Using tblite and GFN1-xTB, we look for the share of Ti replaced by Nb at which the calculated lattice parameter a of Ti4CN3 (Pm-3m) equals 4.16 Å, allowing a deviation of 0.01 Å. Keep in mind that runs are available only at 0, 6.25, 12.5 and 25 %, so the answer has to be one of these values.

At 0 %, where we start, the calculation gives 4.22 Å. Since the first run already sat at an end of the range and came out too high, the search can only move the other way. 12.5 % gives 4.14 Å. Since the results at 0 % and 12.5 % bracket the target, the next run is at 6.25 %, in between, and gives 4.16 Å. This meets the target of 4.16 Å within the tolerance, and the search is complete.